**Adjusting the pressure to reach a wanted density in Co3RuSi8 (R-3m)**

The density of Co3RuSi8 (R-3m) depends on the pressure. We look for the pressure at which it equals 5.40 g/cm³, within 0.01 g/cm³. All runs use PBE in the unnamed plane-wave code. The calculations are limited to the settings 0, 2.5, 5 and 7.5 GPa.

Start with a run at 0 GPa. This gives 5.19 g/cm³.

Physics helps here: pressure raises the density. The current value is too low. So we move to 5 GPa. Its result is 5.33 g/cm³.

From the last two points, a straight line predicts the target at roughly 7.5 GPa. We choose 7.5 GPa, which is closest. The result is 5.40 g/cm³.

The result agrees with the target 5.40 g/cm³ within the tolerance. We stop after three runs.